**Selecting the biaxial strain in the (0001) plane for a given density of states near the Fermi level in LaCo5 (P6/mmm)**

For LaCo5 (P6/mmm), the biaxial strain in the (0001) plane is to be found at which the density of states near the Fermi level equals 1.61 states/eV per atom within 0.01 states/eV per atom. To this end, a series of calculations is performed in GPAW with PBEsol. Runs were possible at -2, -1, 0, +1 and +2 % only, and the discussion below is confined to these settings.

As a starting point, the calculation at 0 % gives 1.57 states/eV per atom. The result is too low. Since one run alone does not indicate the direction in which to proceed, a further calculation follows at +2 %, which yields 1.64 states/eV per atom. A straight line through the last two results reaches the target at about +1.1 %. The nearest available setting is +1 %, which gives 1.61 states/eV per atom. This is sufficiently close to the target value of 1.61 states/eV per atom, and the search ends here.